Target elastic constant C44 within crystals with the Heusler structure that contain tin

Target: an elastic constant C44 of 36.5 GPa, within 2.0 GPa, among 14 crystals with the Heusler structure that contain tin. Calculations run one candidate at a time, with SevenNet-l3i5 in SevenNet. Volume per atom of each candidate, from earlier calculations:

| candidate | volume per atom (Å³) |
|---|---|
| AuPt2Sn | 17.739 |
| Ni2WSn | 14.186 |
| Ni2AuSn | 14.862 |
| AgPd2Sn | 17.250 |
| Cu2PdSn | 15.099 |
| Ni2RuSn | 13.822 |
| MnAg2Sn | 18.785 |
| CoRu2Sn | 14.661 |
| Ni2PdSn | 14.169 |
| Ni2AgSn | 14.885 |
| Ni2CuSn | 13.303 |
| Cu2AuSn | 16.187 |
| FeRu2Sn | 14.757 |
| CuAg2Sn | 18.159 |

In crystals with the Heusler structure that contain tin, volume per atom is a useful guide, since earlier results mostly pair a larger volume per atom with a lower elastic constant C44. Starting with Ni2WSn: 67.8 GPa. The value lies above the target. A larger volume per atom is called for, and AgPd2Sn, at 17.250 Å³, gives 43.7 GPa. A straight line through the last two results puts the target at a volume per atom of about 18.165 Å³. Of those left, CuAg2Sn comes nearest (18.159 Å³) and gives 23.3 GPa. Following a straight line through the last two results, a volume per atom of about 17.571 Å³ should fit. AuPt2Sn, with 17.739 Å³, is the nearest remaining and gives 37.4 GPa. That matches the target of 36.5 GPa within the tolerance. Search done after four runs.